**The strain along [100] under uniaxial stress at which ZnCd3S4 (Cm) reaches a target uniaxial stress**

We search for the strain along [100] under uniaxial stress that sets the uniaxial stress of ZnCd3S4 (Cm) to -1.2 GPa within 0.1 GPa. Each run uses MACE-MPA-0 in MACE. Calculations are available only at -2.4, -1.2, +1.2 and +2.4 %.

At -1.2 %, the first calculation yields -0.6 GPa.

The current result is too high. It is known that more stretching needs more tensile stress. This points to -2.4 %, which yields -1.2 GPa. The search is complete after two runs, as this result lies within the tolerance.